**Dependence of the volume per atom of MgCdSeS (Pmm2) on the biaxial strain in the (001) plane**

At what biaxial strain in the (001) plane does the volume per atom of MgCdSeS (Pmm2) come to 24.826 Å³, within 0.020 Å³? To find out, calculations were run with PET-OMAD-S in UPET. Calculations are available only at the settings -3, -2, -1 and 0 %.

Starting at 0 %, the calculation produces 25.293 Å³. At this stage the value was too high. It is known that stretching a crystal usually gives it more volume. The search therefore turned to -1 %, and the result was 25.162 Å³. A straight line through the last two runs reaches the target at about -3.6 %. The nearest available setting is -3 %, which gives 24.826 Å³. This meets the target of 24.826 Å³ within the tolerance, and the search concludes after three runs.